The question was which of 10 crystals of space group I-42d had a density of 5.87 g/cm³, within 0.07 g/cm³. The density was calculated with PBE+D3 in CP2K 2026.2, one candidate at a time.

Before the search, the mean atomic mass of every candidate was available. These values are listed in the table that follows.

```
candidate  mean atomic mass (u)
SnTe2                    124.64
MgCdSe2                   73.66
LiInSe2                   69.93
MgSiAs2                   50.56
CdSiAs2                   72.58
InCuTe2                  108.39
SnS2                      60.94
GaCuS2                    49.35
GaCuSe2                   72.80
CuInS2                    60.62
```

Earlier results for crystals of space group I-42d had shown that those with a higher mean atomic mass mostly had a higher density, and this guided the choice. For GaCuS2, the first candidate, the density was 4.38 g/cm³. Too low a value led to InCuTe2, whose mean atomic mass of 108.39 u was higher. The calculation gave 5.91 g/cm³. The crystal examined last was accordingly the one being looked for.